**Searching films that contain tin for a given ionisation energy**

Which of 14 films that contain tin has an ionisation energy of 4.61 eV, within 0.03 eV? The ionisation energy was calculated for one candidate at a time with HSEsol in VASP 6.6.1. The crystal structures used here had previously been relaxed with PBEsol.

The band gap of each candidate is known from earlier calculations and is listed in the table below.

| candidate | crystal structure | film | band gap (eV) |
|---|---|---|---|
| SiGeSn2(11-20) | R3m | 6.4 Å, H-capped | 1.8 |
| Sn2TeSe(11-20) | R-3m | 8.7 Å | 0.9 |
| Si3GeSn2(100) | I-4m2 | 8.3 Å, H-capped | 1.5 |
| Si2Ge3Sn(010) | Imm2 | 12.1 Å, H-capped | 1.1 |
| SnPbSeS(11-20) | R3m | 8.4 Å | 1.4 |
| Sn2Sb2Te5(010) | Cm | 6.2 Å | 0.8 |
| SiGeSn(100) | C2/m | 6.2 Å, H-capped | 1.7 |
| Si2Sn(100) | I4_1/amd | 6.1 Å, H-capped | 1.5 |
| Sn3N4(0001) | P6_3/m | 6.9 Å | 0.9 |
| ZnSnSb2(110) | I-42d | 8.9 Å | 0.5 |
| Ge4SnTe5(010) | Cm | 8.4 Å | 0.9 |
| Si3Sn(11-20) | R3m | 6.1 Å, H-capped | 2.0 |
| SnC(10-10) | P6_3mc | 12.3 Å, H-capped | 2.5 |
| SnTe(001) | rock salt | 12.6 Å | 0.6 |

The selection is guided by earlier results for films that contain tin: in these, a larger band gap mostly goes with a higher ionisation energy. Starting with SnPbSeS(11-20), the result is 4.81 eV. To lower the result, a candidate with a smaller band gap is needed. Si2Ge3Sn(010), at 1.1 eV, gives 4.59 eV. This crystal meets the target within the tolerance and is the one sought.